The task is to pick, from 9 crystals of two elements, a crystal with a band gap of 1.06 eV within 0.05 eV. We calculate the band gap with MS1 in VASP, one candidate at a time. These calculations start from structures previously relaxed with r2SCAN+D3(BJ).

The mean atomic mass of each candidate is already known and is listed below.

```json
[
  {"candidate": "Te2C", "structure": "Pbcn", "mean atomic mass (u)": 89.1},
  {"candidate": "TaSe2", "structure": "R-3m", "mean atomic mass (u)": 113.0},
  {"candidate": "V2O5", "structure": "P2_1/m", "mean atomic mass (u)": 26.0},
  {"candidate": "TiSe2", "structure": "P6_3mc", "mean atomic mass (u)": 68.6},
  {"candidate": "HfS2", "structure": "CdI2 type", "mean atomic mass (u)": 80.9},
  {"candidate": "MoSe2", "structure": "P6_3/mmc", "mean atomic mass (u)": 84.6},
  {"candidate": "PtSe2", "structure": "CdI2 type", "mean atomic mass (u)": 117.7},
  {"candidate": "HfSe2", "structure": "CdI2 type", "mean atomic mass (u)": 112.1},
  {"candidate": "HfTe2", "structure": "CdI2 type", "mean atomic mass (u)": 144.6}
]
```

Earlier results for crystals of two elements show that those with a higher mean atomic mass mostly have a smaller band gap. This guides the choice of the next candidate. Starting with HfSe2, we obtain 0.71 eV. Since the result is too low, we move to Te2C, whose mean atomic mass of 89.1 u is lower. Its result is 0.95 eV. A linear estimate from the last two results suggests a mean atomic mass near 78.6 u. The closest remaining candidate is HfS2, at 80.9 u, which yields 1.30 eV. A straight line through the last two results puts the target at a mean atomic mass of about 86.5 u. Of the remaining candidates, MoSe2 comes nearest with 84.6 u, and it gives 1.03 eV. This crystal is the one we were looking for, found after four runs.